Using PBE+U as run in VASP 6.6.1, calculations are performed for Ca3ZnF8 (Cmmm) at several values of the biaxial strain in the (100) plane until its minimum direct gap lies within 0.02 eV of 6.52 eV. Structural relaxation had been carried out with PBEsol before the properties were calculated. Runs can be carried out only at -3.6, -2.4, -1.2 and 0 %, so the answer has to be found among these settings.

The search begins at 0 %, where the result is 6.31 eV. With the first run at an extreme setting and its value too low, all remaining choices lay on one side. Of these, -2.4 % was taken next. Its result was 6.51 eV. This is close enough to the target to end the search, which took two runs in total.